Exercise: at which biaxial strain in the (0001) plane does the mean nearest-neighbour distance of Mg4Zn4Se3S5 (R3m) reach 2.371 Å, within 0.001 Å? We answer this with PBEsol calculations in VASP 6.6.1. Consider only -3, -2, -1 and 0 %, since runs at any other setting are not possible here.

At -2 %, the calculation yields 2.378 Å. The current result is too high. It is known that stretching a crystal usually moves its atoms apart. The search therefore moves to -3 %, which gives 2.371 Å. Since this agrees with the target 2.371 Å within the tolerance, the search stops here.